The minimum direct gap of SiGe (zinc blende) is to be brought to 2.44 eV, with a tolerance of 0.07 eV, by varying the thickness of a hydrogen-capped film with (110) faces. All values are obtained from r2SCAN calculations in GPAW 26.7.0. All structures used here had been relaxed beforehand, with PBE. Only a limited set of settings is available for the calculations, namely 4, 9.9, 15.9 and 21.8 Å.

A first run is made at 9.9 Å, and a value of 1.35 eV is obtained.

This is too low, and from a single run the direction of the next step cannot be known. A second run is therefore made at 15.9 Å, giving 1.15 eV.

The change went the wrong way, and the search is turned around. At 4 Å, a value of 2.42 eV is found.

The target of 2.44 eV is thus met within the tolerance, and the search is complete after three runs.